### Selecting one of the films that contain indium by its ionisation energy

The task is to find, among 8 films that contain indium, one with an ionisation energy of 5.63 eV ± 0.07 eV. Candidates are calculated one by one with r2SCAN+rVV10 in VASP 6.6.1. The structures were not relaxed with the method used here. They were relaxed with PBE first. The candidates and their band gaps from earlier calculations are listed in the table.

```
candidate       crystal structure    film  band gap (eV)
InSb(11-20)              wurtzite  11.7 Å          0.934
In2O3(0001)                  R-3c   9.8 Å          1.803
InN(110)              zinc blende  14.3 Å          0.402
AlIn3P4(010)                   Cm   6.2 Å          0.940
InP(10-10)               wurtzite  14.6 Å          1.171
Y2Sc2InN5(110)             I4/mmm   4.7 Å          0.615
In2S3(0001)                  R-3c  11.9 Å          1.234
In2Se3(110)                  Imm2   7.7 Å          1.812
```

Earlier results for films that contain indium show that a larger band gap mostly goes with a higher ionisation energy. This guides the choice among the candidates. First comes InN(110), with an ionisation energy of 5.39 eV. The value is too low. So the next pick is InSb(11-20), whose band gap is larger, at 0.934 eV. It gives 4.92 eV. Against the rule of thumb, InSb(11-20) moved the result further from the target. The band gap alone does not settle it. The search continues. Result below target. Next candidate In2S3(0001), whose band gap of 1.234 eV is larger. It gives 7.12 eV. The linear estimate from the last two results is a band gap of about 1.031 eV. Among the remaining candidates, AlIn3P4(010) is nearest, with 0.940 eV. The result is 5.60 eV. This is the crystal sought. The search took four runs.